### Point defects in crystals that contain carbon: selection by change in volume per atom

Which of 10 point defects in crystals that contain carbon has a change in volume per atom of 1.56 %, within 0.20 %? The change in volume per atom is calculated with LDA in SIESTA, one candidate at a time.

The distance to the site's neighbours of every candidate is known from previous calculations and is tabulated as follows.

<table>
<tr><th>candidate</th><th>crystal structure</th><th>defect</th><th>mean distance to neighbours (Å)</th></tr>
<tr><td>SiC</td><td>P6_3mc</td><td>25% Ni</td><td>1.892</td></tr>
<tr><td>Si6SnC</td><td>P-42m</td><td>4.17% In</td><td>2.555</td></tr>
<tr><td>Ca2Sc2P2C</td><td>P-6m2</td><td>12.5% Ge</td><td>2.791</td></tr>
<tr><td>SnC</td><td>P3m1</td><td>8.33% N</td><td>1.531</td></tr>
<tr><td>GeSn3C2</td><td>P3m1</td><td>8.33% B</td><td>2.261</td></tr>
<tr><td>SiGe2C</td><td>R3m</td><td>25% S</td><td>2.179</td></tr>
<tr><td>Hf2TlC</td><td>P6_3/mmc</td><td>12.5% S</td><td>2.392</td></tr>
<tr><td>NbC</td><td>rock salt</td><td>25% Sn</td><td>2.258</td></tr>
<tr><td>Si3C</td><td>R-3m</td><td>4.17% P</td><td>1.996</td></tr>
<tr><td>Si2SnC3</td><td>P3m1</td><td>B-doped, cell of 24 atoms</td><td>2.062</td></tr>
</table>

The choice is guided by earlier results for point defects in crystals that contain carbon: in these, a larger distance to the site's neighbours mostly accompanies a larger change in volume per atom.

Starting with GeSn3C2 with 8.33% B, the result is 0.27 %.

This is too low, so a crystal with a larger distance to the site's neighbours is taken next: Hf2TlC with 12.5% S, whose distance to the site's neighbours is 2.392 Å. It gives 1.72 %.

This matches the target of 1.56 % within the tolerance, so the search is complete.